Goal: a shear modulus of 150 GPa, within 2 GPa, among 10 crystals that contain carbon. One candidate per run, calculated with PET-MAD-S 1.6 in UPET. The table lists the formation energy for each candidate, taken from earlier calculations.

| candidate | formation energy (eV/atom) |
|---|---|
| Ta3W3C5 (Cm) | −0.3172 |
| Ti2VCN2 (P3m1) | −1.4947 |
| HfTaVC3 (C2/c) | −0.7863 |
| TaV2C3 (Immm) | −0.6228 |
| MoSiC2 (P-4m2) | 0.3172 |
| TaWCN (Cm) | −0.6385 |
| TaC (WC type) | −0.2871 |
| ScTaC2 (R-3m) | −0.8409 |
| ZrHf3NbC3N2 (Imm2) | −1.3960 |
| Zr3Hf3C5N (P31m) | −1.0603 |

Among crystals that contain carbon, earlier results show that a higher formation energy mostly goes with a lower shear modulus. This guides the choice of candidates.

Run 1: ScTaC2, giving 168 GPa. The result lies above the target, so the search moves to a higher formation energy. TaWCN, at −0.6385 eV/atom, gives 190 GPa. For TaWCN, the result moved the wrong way despite its formation energy, so the rule of thumb is not exact. The search goes on. Next, with a higher formation energy: Ta3W3C5 (−0.3172 eV/atom), giving 150 GPa. The crystal therefore meets the target 150 GPa, which completes the search.